My aim was to find a crystal among 13 crystals that contain selenium with a Fermi velocity of 5.69 ×10⁵ m/s, allowing a deviation of 0.30 ×10⁵ m/s. Each candidate was calculated separately with optB88-vdW in CP2K. From earlier calculations, I already knew the mean nearest-neighbour distance of each candidate. These values are listed here:

```
candidate,mean nearest-neighbour distance (Å)
HgSnTeSe (R3m),3.04
PtPbTeSe (P4/mmm),2.94
PtTeSe (P3m1),2.65
WTeSe (P3m1),2.64
TiSeS (P3m1),2.48
ZnPtTeSe (P4/mmm),2.76
NbSe2 (R3m),2.63
TaSe2 (CdI2 type),2.62
GeSe2 (CdI2 type),2.62
PdTeSe (P3m1),2.66
RuSe2 (CdI2 type),2.52
MoTeSe (P3m1),2.64
GeTeSe (P3m1),2.85
```

I chose the next candidate based on earlier results for crystals that contain selenium, where a larger mean nearest-neighbour distance usually comes with a higher Fermi velocity.

1. I started with ZnPtTeSe, which gave 9.50 ×10⁵ m/s.
2. Since the result was above the target, I moved to a smaller mean nearest-neighbour distance and tried RuSe2 (2.52 Å), which gave 2.48 ×10⁵ m/s.
3. From a linear estimate based on the last two results, the target should lie near a mean nearest-neighbour distance of 2.63 Å. The closest remaining candidate was NbSe2, at 2.63 Å, which gave 2.18 ×10⁵ m/s.
4. The result for NbSe2 moved away from the target, against the rule of thumb, so the mean nearest-neighbour distance is clearly not all that matters. I continued the search anyway. To bring the result up, I went to PdTeSe, which has a larger mean nearest-neighbour distance (2.66 Å). Its result was 5.51 ×10⁵ m/s.

The calculation for PdTeSe gave 5.51 ×10⁵ m/s, which is close enough to 5.69 ×10⁵ m/s. In total I needed four runs.